## Determination of the biaxial strain in the (001) plane at which BaAsF (Cmcm) attains a specified strain normal to the plane

The aim is a strain normal to the plane of 0.662 % (tolerance 0.060 %) for BaAsF (Cmcm), to be reached by adjusting the biaxial strain in the (001) plane. All runs are carried out with the unnamed code at the HSEsol+SOC level. No settings other than -2, -1, +1 and +2 % are available for runs.

The initial run is carried out at −1 % and gives 0.318 %. A value that is too low has been obtained up to this point. Given that a crystal that is stretched in a plane usually gets thinner across it, the next run is made at −2 %. The result is 0.653 %. The target of 0.662 % is thus reached within the tolerance, and the search ends here.